We search for the biaxial strain in the (100) plane that brings the in-plane stress of Al5Rh2Ru3 (P4/mmm) to 5.295 GPa ± 0.700 GPa. All runs use PBEsol in the unnamed code. The choice of setting is limited to -2, -1, +1 and +2 %.

We start at -1 %. The result is -3.824 GPa.

So far the value is too low. We know that more stretching needs more tensile stress. The search therefore moves to +2 % and obtains 7.217 GPa.

Next is +1 %, which lies between -1 % and +2 %, where the target is bracketed. It gives 3.700 GPa.

The results for +1 % and +2 % lie on either side of 5.295 GPa. The two settings are neighbours, and both results miss the tolerance. +1 % is the closest, with 3.700 GPa. A straight line between the results reaches the target at roughly +1.5 %.